Suppose we need a crystal with a formation energy of -0.83 eV/atom, within 0.07 eV/atom, from a set of 9 crystals of three elements. Calculations with r2SCAN in VASP are done for one candidate after another. The table below lists the mean nearest-neighbour distance of each candidate, taken from earlier calculations.

| candidate | mean nearest-neighbour distance (Å) |
|---|---|
| Sc5AlN6 (P2/m) | 2.20 |
| BaSO4 (Cmcm) | 1.68 |
| Hf5InN6 (C2/m) | 2.26 |
| MnCdS2 (P-3m1) | 2.65 |
| ZrHf5N6 (P2/m) | 2.24 |
| BaSnO3 (cubic perovskite) | 2.24 |
| NaCaP (P-62m) | 2.90 |
| GaIn3As4 (R3m) | 2.57 |
| Nb2MoO6 (P4_2/mnm) | 2.02 |

The choice is guided by a trend seen in earlier results for crystals of three elements: a larger mean nearest-neighbour distance mostly comes with a higher formation energy.

For ZrHf5N6, the first candidate, the result is -1.99 eV/atom.

The value lies below the target, so the next candidate should have a larger mean nearest-neighbour distance. We choose MnCdS2 (2.65 Å) and obtain -0.85 eV/atom.

This is the crystal that was sought, so the search ends here.